The question was at which share of In replaced by Al the mean nearest-neighbour distance of GaIn2Te3 (C2/m) reached 2.836 Å, within 0.007 Å. We answered it with PBEsol calculations in GPAW. The available settings were 0, 25, 50, 75 and 100 %. No others could be used.

At 0 %, the first run gave 2.986 Å. The first run sat at the edge of the available settings, and its value came out too high. That left one side to search. 50 % came next and gave 2.899 Å. We drew a straight line through the last two results. It hit the target near 86 %. We ran the closest setting, 75 %, and got 2.862 Å. Fitting a straight line to the last two points gave about 93 %. At 100 %, the nearest available setting, the value was 2.840 Å. That fell within the tolerance. No further run was needed.

For reference, every run is listed below in the order it was made.

| share replaced (%) | mean nearest-neighbour distance (Å) |
|---|---|
| 0 | 2.986 |
| 50 | 2.899 |
| 75 | 2.862 |
| 100 | 2.840 |